The biaxial strain in the (0001) plane giving Si3N4 (P6_3/m) an in-plane stress of −4.642 GPa (within 0.800 GPa) is sought. Each run uses PET-MAD-S 1.6 in UPET 0.3.1. Runs are available only at -1.5, -0.75, +0.75 and +1.5 %.

At +1.5 %: 7.908 GPa. Because more stretching needs more tensile stress, a value that is too high calls for a step toward −0.75 %. Run at −0.75 %: −4.117 GPa. That meets the tolerance. No further runs needed.